Searching crystals that contain zinc for a wanted band gap

Question: which of the 12 crystals that contain zinc reaches a band gap of 1.7 eV, within 0.1 eV? It is answered by calculating one candidate at a time with LDA in CP2K 2026.2.

Known mean nearest-neighbour distances of the candidates, from earlier calculations, are listed below.

| candidate | structure | mean nearest-neighbour distance (Å) |
|---|---|---|
| Zn5Te2Se2S | Imm2 | 2.4405 |
| ZnCd2S3 | Imm2 | 2.3717 |
| ZnHg3TeSe2S | Pm | 2.5243 |
| Mg2ZnCdTe4 | Cm | 2.6980 |
| ZnSnTe2 | R-3m | 2.9137 |
| MgZn2S3 | P3m1 | 2.3174 |
| ZnCdTe2 | P3m1 | 2.6609 |
| ZnHg3Te2SeS | Cm | 2.5436 |
| ZnCdBr2Cl2 | Cm | 2.5221 |
| V2ZnCdO7 | C2 | 1.7732 |
| ZnSiN2 | R3m | 1.7642 |
| Na2ZnSnO4 | P1 | 2.1048 |

Earlier results for crystals that contain zinc show that those with a larger mean nearest-neighbour distance mostly have a smaller band gap. This guides the choice of the next candidate.

The first candidate is ZnSnTe2, with a band gap of 0.0 eV. Since the value is too low, the search moves to a smaller mean nearest-neighbour distance. The choice is MgZn2S3 (2.3174 Å), which gives 2.2 eV. From the last two results, a linear estimate points to a mean nearest-neighbour distance of about 2.4529 Å. Of the remaining crystals, Zn5Te2Se2S, at 2.4405 Å, is nearest. It gives 1.0 eV. By a linear estimate from the last two results, the target lies at a mean nearest-neighbour distance near 2.3687 Å. Closest among the rest is ZnCd2S3, at 2.3717 Å, which gives 1.1 eV. Answer: none of the remaining candidates. To reach the target of 1.7 eV, the wanted crystal would need a mean nearest-neighbour distance from 2.3174 Å to 2.3717 Å, judging by the results so far and the rule used in the search. No untried candidate lies in that range. The nearest result came from MgZn2S3, at 2.2 eV.